Which of the crystals that contain boron has the desired effective electron mass?

The question is which of 13 crystals that contain boron has an effective electron mass of 0.770 mₑ, within 0.020 mₑ. The effective electron mass was calculated for one candidate at a time, with PBE in Quantum ESPRESSO. The table below gives the minimum direct gap of the candidates, taken from earlier calculations.

```
candidate   structure  minimum direct gap (eV)
Sc2InBN4         P3m1                      1.1
BN           wurtzite                      8.2
KBe2BH2O3         R32                      5.1
ScBN2          Pna2_1                      1.9
YAl2BN4          P3m1                      2.1
ZrAlAg2BO6        R3m                      1.0
GaInB2N4        P-42m                      1.8
Al3BAs2P2        Pmm2                      0.7
LaGa2BO6          R32                      1.5
BPC2           P222_1                      0.8
KBe2BCl2O3        R32                      5.7
CuBF4            Cmcm                      2.2
AlIn2BN4        I-42m                      0.8
```

Earlier results for crystals that contain boron show that those with a larger minimum direct gap mostly also have a larger effective electron mass, and this is used to guide the choice of candidates.

The calculation for Al3BAs2P2, the first candidate, gives 0.358 mₑ. The value is too low. Moving to a larger minimum direct gap, the next candidate was KBe2BH2O3, with 5.1 eV, and it gave 0.756 mₑ. That matches the target of 0.770 mₑ, so this crystal is the one looked for.